## Searching among crystals of space group Cm for a chosen density

Among 16 crystals of space group Cm, the aim is to find one with a density of 9.98 g/cm³, within 0.20 g/cm³. The density is calculated with MACE-MPA-0 in MACE, one candidate at a time.

The candidates and their known mean atomic masses are listed below.

```
candidate     mean atomic mass (u)
AlGa7As5N3                    58.2
La4LuYO9                      64.2
Y2ZrSiO7                      37.2
AlSbAsP                       63.7
Ti3NbCN3                      36.3
KNaPt4Se3S3                   98.0
Ta3Se3S                      116.0
NiAuPdPt                     139.3
Al4GaIn2As6P                  63.4
Co5Ir3Si8                     68.5
Si6GeC                        31.6
Hf2Al3Cu                      83.6
In4AsP3                       78.4
CuSn5O6                       62.8
ScGa2BN4                      31.4
InB5As6                       51.5
```

In crystals of space group Cm, the density has mostly increased with the mean atomic mass in earlier results. The search relies on this tendency when choosing candidates.

First, Co5Ir3Si8 is examined. Its density is 8.87 g/cm³. The result is below the target. Moving to a higher mean atomic mass leads to In4AsP3, whose mean atomic mass is 78.4 u. The calculation gives 4.76 g/cm³. For In4AsP3, the value moved the wrong way. The mean atomic mass alone does not determine the result. Further candidates are examined. Since the result is too low, a candidate with a higher mean atomic mass is chosen. NiAuPdPt has a mean atomic mass of 139.3 u and gives 15.25 g/cm³. Drawing a straight line through the two latest results gives a mean atomic mass of roughly 108.7 u. Among those left, Ta3Se3S lies nearest, at 116.0 u. It yields 10.09 g/cm³. This crystal meets the target of 9.98 g/cm³ within the tolerance. Four runs were needed in total.